**Adjusting strain along [010] under uniaxial stress to reach a chosen density in Ti3GeO8 (Pm)**

This search looks for the strain along [010] under uniaxial stress at which Ti3GeO8 (Pm) reaches a density of 2.974 g/cm³, within 0.004 g/cm³. I ran the calculations with PET-OMAD-S in UPET. My runs are restricted to a fixed set of settings, namely -2, -1, 0, +1 and +2 %.

At -2 %, the first result was 2.994 g/cm³.

The value so far is too high. Since stretching a crystal usually lowers its density, I moved to 0 %, which gave 2.951 g/cm³.

The linear estimate from the two latest runs is -1.1 %. Taking the nearest setting, -1 %, I obtained 2.975 g/cm³.

The result lies within the tolerance of the target, so no further runs are needed.